Adjusting share of Sr replaced by Ba to reach a target lattice parameter a for SrS (rock salt)

This section describes a search for the share of Sr replaced by Ba at which the calculated lattice parameter a of SrS (rock salt) equals 6.09 Å within 0.02 Å. All runs used PET-OMAD-S as implemented in UPET 0.3.1. Runs are available at 0, 25, 75 and 100 % and at no other settings.

We began at 0 %, which yields 5.97 Å. An undershoot at the very first run, which used the outermost setting, leaves a single direction open. Moving one step in that direction, to 25 %, gives 6.08 Å. This lies within the tolerance, and the search ends here.